At which biaxial strain in the (010) plane does the density of SrZrCo4Ge4 (C2/m) reach 7.227 g/cm³, within 0.006 g/cm³? We answer this with calculations using SevenNet-l3i5 in SevenNet 0.13.0. Only the settings 0, +0.75, +1.5 and +2.25 % can be used for the runs, so we have to pick from this list.

Our first run is at 0 %. It gives 7.357 g/cm³. So far the value is too high. Here some physics helps: stretching a crystal usually lowers its density. Following that, we try +0.75 % and get 7.311 g/cm³.

A straight line through the last two runs reaches the target at about +2.12 %. The nearest setting available is +2.25 %, and it gives 7.228 g/cm³. That is close enough to the target of 7.227 g/cm³, so the search stops here after three runs.

To sum up, this table shows each run we made, in the same order as in the text.

```
strain (%)  density (g/cm³)
0                     7.357
0.75                  7.311
2.25                  7.228
```